**Finding the pressure that gives Th2BiN2 (I4/mmm) a target maximum zone-centre phonon frequency without LO shift**

Question: at which pressure does the maximum zone-centre phonon frequency without LO shift of Th2BiN2 (I4/mmm) reach 552.0 cm⁻¹, within 2.0 cm⁻¹? Calculations with PET-OMat-S in UPET answer it. Runs are available only at 0, 1, 2 and 4 GPa.

The search starts at 0 GPa. The result is 537.8 cm⁻¹.

Since the first value was too low and came from an end setting, the search can only move one way. It moves to 2 GPa, which gives 547.7 cm⁻¹.

The last step went the right way, but not far enough. The next run is at 4 GPa, further on. It gives 558.6 cm⁻¹.

Neither 2 GPa nor 4 GPa gives a result within the tolerance, though 552.0 cm⁻¹ lies between the two. The best available is 2 GPa, which gives 547.7 cm⁻¹. Interpolating linearly gives about 2.8 GPa for the target.